The goal here is to find, among 13 crystals that contain indium, one with a transverse speed of sound of 1.407 km/s, within 0.040 km/s. Candidates were calculated one after another with r2SCAN in GPAW 26.7.0.

Earlier calculations give the following values of mean nearest-neighbour distance for the candidates.

| candidate | mean nearest-neighbour distance (Å) |
|---|---|
| LiInSn (half-Heusler) | 2.910 |
| Ga3InAsP3 (P3m1) | 2.409 |
| InAs (wurtzite) | 2.641 |
| AlInAs2 (P3m1) | 2.505 |
| GaInS3 (R3c) | 2.427 |
| Li3In (Fm-3m) | 2.884 |
| ZnIn2Se4 (P-42m) | 2.509 |
| AlIn2Sb3 (P3m1) | 2.747 |
| InTlTe2 (I4/mcm) | 3.027 |
| In2CdSnP4 (I-42m) | 2.535 |
| Zn2InCuS4 (I-42m) | 2.337 |
| GaIn2AsP2 (Imm2) | 2.450 |
| GaInP2 (P-4m2) | 2.433 |

Earlier results for crystals that contain indium show that those with a larger mean nearest-neighbour distance mostly have a lower transverse speed of sound. This guides the choice of the next candidate. A first calculation for AlIn2Sb3 yields a transverse speed of sound of 2.225 km/s. Above the target, so the search turns to a larger mean nearest-neighbour distance. For InTlTe2, with a mean nearest-neighbour distance of 3.027 Å, the result is 1.382 km/s. So this is the crystal we were after, and no further candidates need checking.